Using r2SCAN in VASP 6.6.1, I look for the share of In replaced by Ag at which the median optical transition energy of GaInS2 (I4/mcm) equals 5.7 eV, within 0.1 eV. For this exercise, runs are possible at 25, 50, 75 and 100 % only.

My first run, at 75 %, gives 5.0 eV. The value is below the target. With a single run I cannot tell the direction, so I try 25 % next and get 3.9 eV. Wrong direction. I therefore try 100 % on the opposite side, which gives 5.7 eV. At 100 % I get 5.7 eV, which meets the target of 5.7 eV. The search took three runs.